### Screening crystals that contain cadmium by elastic constant C11

An elastic constant C11 of 105.1 GPa, to within 3.0 GPa, is wanted from among 14 crystals that contain cadmium. The elastic constant C11 is worked out in VASP 6.6.1 with PBE+D3(BJ), one crystal at a time.

Each candidate has a known volume per atom from earlier calculations. They are as follows.

| candidate | volume per atom (Å³) |
|---|---|
| CdSnS2 (R3m) | 26.9 |
| CdCl2 (R-3m) | 25.0 |
| Cd2I3Cl (R-3m) | 33.5 |
| CdSe (P3_221) | 24.2 |
| CdGeBr6 (R3) | 29.6 |
| Cd2BrCl3 (P3m1) | 25.9 |
| CdTe (zinc blende) | 34.7 |
| CdGeCl6 (R3) | 25.3 |
| CdHgI4 (P-4m2) | 40.3 |
| CdPbI4 (R-3m) | 38.4 |
| CdSe (rock salt) | 22.7 |
| CdSnBr6 (R3) | 31.3 |
| HfCdBr6 (R3) | 31.1 |
| CdH2O2 (P-3m1) | 10.0 |

Among crystals that contain cadmium, a larger volume per atom has mostly gone with a lower elastic constant C11 in earlier results. The search uses this as a guide, within crystals that contain cadmium.

For HfCdBr6, the first candidate, the elastic constant C11 is 28.3 GPa.

Since the value is too low, CdSe (rock salt) is chosen for its smaller volume per atom of 22.7 Å³. Its result is 126.0 GPa.

Linear estimate from the last two results: a volume per atom of about 24.5 Å³. The closest remaining candidate is CdSe (P3_221), at 24.2 Å³. It gives 40.1 GPa.

The search stops here without a result. The target was 105.1 GPa. Going by the rule and the values gathered, the volume per atom should lie between 22.7 Å³ and 24.2 Å³, yet no candidate still to be tried falls within those bounds. CdSe (rock salt) came closest, at 126.0 GPa.